This section identifies a crystal among 13 crystals that contain lead whose mean nearest-neighbour distance equals 2.13 Å within 0.04 Å. Each candidate is calculated in turn with PBEsol in VASP. The candidates and their known mean atomic mass are as follows.

| candidate | structure | mean atomic mass (u) |
|---|---|---|
| Cd5PbTeSeS4 | Cm | 92.01 |
| RuSnPb2O6 | P4/mmm | 73.02 |
| Mg2SnPb2S5 | R3m | 74.20 |
| ZrSnPb2O6 | R3m | 72.03 |
| CdPb3Te3Se | Amm2 | 149.47 |
| HgSnPbS3 | P3m1 | 103.78 |
| Si2GePb3N8 | Pm | 61.60 |
| Hf3Fe3Ge2Pb | P-62m | 117.27 |
| BaPb2 | CdI2 type | 183.91 |
| SrCe2PbO6 | R3 | 67.11 |
| Be3PbO4 | P-62c | 37.28 |
| ScPb3Se4 | Pm-3m | 122.80 |
| GePbTeSe | R3m | 121.60 |

We select candidates using earlier results for crystals that contain lead, in which a higher mean atomic mass mostly accompanies a larger mean nearest-neighbour distance.

We start with Si2GePb3N8 and obtain a mean nearest-neighbour distance of 1.88 Å. The value falls short of the target. We therefore choose Cd5PbTeSeS4, whose mean atomic mass is higher at 92.01 u, and obtain 2.57 Å. A straight line through the last two results puts the target at a mean atomic mass of about 72.62 u. Of the remaining candidates, RuSnPb2O6 comes closest (73.02 u) and gives 2.15 Å. This makes it the crystal sought, and the search stops here.